Matching a wanted mean nearest-neighbour distance within a set of crystals that contain niobium

Among 11 crystals that contain niobium, we look for one with a mean nearest-neighbour distance of 2.07 Å, to within 0.02 Å. Calculations use PBEsol in the unnamed code, one candidate per run. The mean atomic mass of each candidate is already known and listed below:

| candidate | structure | mean atomic mass (u) |
|---|---|---|
| BaSrNb6O12 | R3m | 48.72 |
| MgNbPt2 | P4/mmm | 126.84 |
| Nb2CN | Pm | 52.96 |
| MgNb2S4 | Pnnm | 48.34 |
| BaNbO3 | cubic perovskite | 55.65 |
| TaNbGe4 | F222 | 94.06 |
| LaNbPb2S3O3 | Pmm2 | 79.04 |
| LiNb2O5 | Cmmm | 34.09 |
| NbAgN2 | R-3m | 57.20 |
| Hf2Nb3N5 | R-3m | 70.57 |
| Nb2W2CN | P4mm | 96.58 |

Among crystals that contain niobium, a higher mean atomic mass has mostly gone with a larger mean nearest-neighbour distance in earlier results, and this guides which candidate we try.

The calculation for Hf2Nb3N5, our first candidate, gives a mean nearest-neighbour distance of 2.21 Å. The last value is too high. A lower mean atomic mass points to Nb2CN, at 52.96 u, which gives 2.18 Å. The value is above the target. A lower mean atomic mass is therefore sought, and LiNb2O5 (34.09 u) is calculated next, giving 2.06 Å. This crystal meets the target, and the search ends after three runs.